The search covers 13 crystals of space group R-3m. Target: a transverse speed of sound of 2.144 km/s, tolerance 0.080 km/s. Each candidate is calculated separately with PET-OMAD-S in UPET 0.3.1. The candidates and their known mean atomic mass values are as follows.

```
candidate  mean atomic mass (u)
K3Cu3As2                   57.2
BaTiF6                     37.4
Ge2TeS                     76.2
MgHfAs2                    88.2
LuTlTe2                   158.6
TiCu                       55.7
K4CdBi2                    98.1
Pd5Pt3                    139.7
Sr2HN                      47.6
ScAl2InN4                  33.7
Sr2BN2Cl                   41.6
K3Cu3Sb2                   68.9
K3Cu3P2                    46.2
```

Among crystals of space group R-3m, mean atomic mass and transverse speed of sound mostly move in opposite directions in earlier results: a higher mean atomic mass goes with a lower transverse speed of sound. The search uses this.

1. The search starts with K4CdBi2, which gives 1.204 km/s.
2. Since the value falls short of the target, K3Cu3As2 is chosen next for its lower mean atomic mass of 57.2 u. Result: 1.839 km/s.
3. From a straight line through the two latest results, the target corresponds to a mean atomic mass of about 37.6 u. The next candidate is BaTiF6, at 37.4 u, with a result of 2.339 km/s.
4. A straight line through the last two results places the target at a mean atomic mass of about 45.1 u. Of the remaining candidates, K3Cu3P2 is nearest, at 46.2 u, and gives 1.889 km/s.
5. By a linear estimate from the last two results, the target lies at a mean atomic mass near 41.2 u. Sr2BN2Cl, at 41.6 u, is the closest remaining candidate and gives 2.103 km/s.

This crystal satisfies the requirement, so no further candidates are checked. Total: five runs.